Task for Re (hcp): tune the thickness of a film with (11-20) faces until the mean nearest-neighbour distance hits 2.521 Å, within 0.004 Å. All runs use PBEsol in VASP 6.6.1. We can run the calculations only at 4.1, 6.9, 9.6 and 12.4 Å.

We begin with 9.6 Å, which yields 2.568 Å. Too high so far, and the direction is unclear from a single run. We add a run at 6.9 Å: 2.560 Å. Right direction, too short a step. The next run at 4.1 Å gives 2.520 Å. This is within the tolerance, so the search stops here.